Which number of layers gives MoSeS (Cm) a band gap of 1.42 eV? The tolerance is 0.04 eV. Runs with HSE06@PBE in GPAW settle this. These calculations start from structures relaxed with PBE+D3(BJ). Only the settings 1, 2, 3 and 5 layers are available for runs.

A first calculation at 1 layer yields 2.16 eV. The first setting tried was the outermost one available. The value it produced was too high. Only one direction is left open. The next run uses 3 layers and returns 1.44 eV. This is close enough to the target. No further runs are needed.